The task is to find, among 16 crystals that contain gallium, a crystal with a band gap of 0.575 eV to within 0.040 eV. Each candidate is calculated in turn with OFR2 in VASP. The candidates and their mean nearest-neighbour distances, known from earlier calculations, are listed below.

```
candidate       structure  mean nearest-neighbour distance (Å)
AlGaAg2O4           P-6m2                               1.9908
GaAgO2           P6_3/mmc                               2.0183
AgGaS2               P3m1                               2.4306
GaCdAsSe              R3m                               2.4874
BaMgGa3             I-4m2                               2.8081
AlGaAu2S4             I-4                               2.3248
GaN             rock salt                               2.1112
GaInAs2              P3m1                               2.5132
Al2GaCd3As3Se3         Cm                               2.4773
Ga3BP2N2            P-4m2                               1.9927
Al3GaSb4              R3m                               2.6527
AlGaSbAs              R3m                               2.5079
AlGa2Co2            P-3m1                               2.3951
GaP             rock salt                               2.5506
GaN              wurtzite                               1.9468
GaSb            rock salt                               2.8436
```

Among crystals that contain gallium, a larger mean nearest-neighbour distance has mostly gone with a smaller band gap in earlier results, which helped direct the search.

We begin with GaInAs2, which gives 0.000 eV. The value falls short of the target, so the next candidate has a smaller mean nearest-neighbour distance. This is GaN (rock salt), with 2.1112 Å, and it gives 0.601 eV. The search thus ends with this crystal as the one that was sought.